## On the biaxial strain in the (0001) plane required for a prescribed band gap of AlGa2As3 (P3m1)

The aim is to identify the biaxial strain in the (0001) plane for which AlGa2As3 (P3m1) exhibits a band gap of 1.26 eV within 0.04 eV. The calculations employ r2SCAN+rVV10 as implemented in VASP 6.6.1. The available runs are restricted to settings of -1.5, 0, +1.5 and +3 %.

We begin at +1.5 %, which gives 0.97 eV. The first value is below the target, and a single point cannot show the trend. A run at +3 % therefore follows, giving 0.67 eV. A straight line through the last two runs reaches the target at approximately 0.0 %. The nearest available setting, 0 %, gives 1.28 eV. The result agrees with the target of 1.26 eV within the tolerance, which concludes the search.